# Which volume per atom gives Hf (bcc) the wanted pressure

I looked for the volume per atom that gives Hf (bcc) a pressure of 9 GPa, allowing 1 GPa either way. The calculations use BLYP in VASP 6.6.1. The available runs cover 20.154, 21.071, 21.987, 23.819 and 25.651 Å³ and nothing in between.

At 20.154 Å³ the result is 15 GPa. At this point the value was too high, and it is known that a smaller volume means a higher pressure. Following that, I tried 21.987 Å³, which gave 4 GPa. Drawing a straight line through the last two results puts the target at about 21.15 Å³. At 21.071 Å³, the nearest setting I can use, the result is 9 GPa. That is within the tolerance, so I ended the search here after three runs.